## Finding a crystal with a set minimum direct gap among crystals of three elements

We searched 11 crystals of three elements for one with a minimum direct gap of 2.2 eV (within 0.2 eV). Candidates were calculated one after another with LDA in GPAW. We did not relax the structures again. They had been relaxed earlier with PBEsol.

We used the known mean atomic mass of the candidates, listed here.

```
candidate  structure  mean atomic mass (u)
Ga3AlN4           Pm                 36.52
MgSnO2        P2_1/m                 43.75
K2SeBr6        Fm-3m                 70.73
MgSc2S4       spinel                 34.64
AlHO2         Pmn2_1                 15.00
Au8SO3         P-42m                137.98
HfGeO4          P2/c                 52.52
PbPS3         P2_1/c                 66.87
AlBiO3          R-3c                 56.79
Si2GeO6           C2                 24.98
Zr3TiS8         Pmm2                 48.17
```

Earlier results had shown that, for crystals of three elements, the mean atomic mass and minimum direct gap mostly move in opposite directions, a higher mean atomic mass going with a smaller minimum direct gap. This informed the choice.

1. The first candidate was Si2GeO6, and its minimum direct gap came out as 4.8 eV.
2. The value was above the target. We moved to a higher mean atomic mass and took K2SeBr6 (70.73 u), which gave 1.8 eV.
3. The last two results, on a straight line, pointed to a mean atomic mass of about 64.63 u. Among those left, PbPS3 (66.87 u) was nearest. Its result was 2.2 eV.

This was the crystal we were looking for, so the search ended after three runs.